Which of 12 crystals with the fluorite structure has a Debye temperature of 313.4 K within 10.0 K? The Debye temperature is calculated with PBEsol in VASP 6.6.1, one candidate at a time. Earlier calculations give the following values of volume per atom for the candidates.

| candidate | volume per atom (Å³) |
|---|---|
| TiBr2 | 23.075 |
| TiF2 | 11.039 |
| CdF2 | 13.093 |
| NiSi2 | 13.051 |
| IrSi2 | 15.245 |
| MnAl2 | 16.643 |
| TiCl2 | 19.106 |
| SrF2 | 15.987 |
| PbCl2 | 27.641 |
| SrH2 | 16.247 |
| ZrO2 | 10.842 |
| BaCl2 | 31.968 |

Since earlier results for crystals with the fluorite structure show that a larger volume per atom mostly goes with a lower Debye temperature, the choice follows this trend. For the first candidate, IrSi2, the Debye temperature is 228.9 K. Since the result is too low, we turn to a smaller volume per atom and take TiF2 (11.039 Å³). It gives 561.5 K. Linearly, the last two results point to a volume per atom of about 14.176 Å³. Among the remaining candidates, CdF2 (13.093 Å³) is closest. It gives 317.9 K. This is the crystal sought, and the search ends.